CoNiPt2Si4 (Pm): pressure required for a given density

The question was at which pressure the density of CoNiPt2Si4 (Pm) would be 9.534 g/cm³, with a tolerance of 0.010 g/cm³. It was answered by runs with rev-vdW-DF2 in CP2K. Calculations could be carried out only at 0, 1.5, 3 and 6 GPa.

The run at 3 GPa came first and gave 9.610 g/cm³.

The value so far was too high. Since pressure raises the density, the next run used 1.5 GPa, which gave 9.536 g/cm³. With this value inside the tolerance, the search was complete after two runs.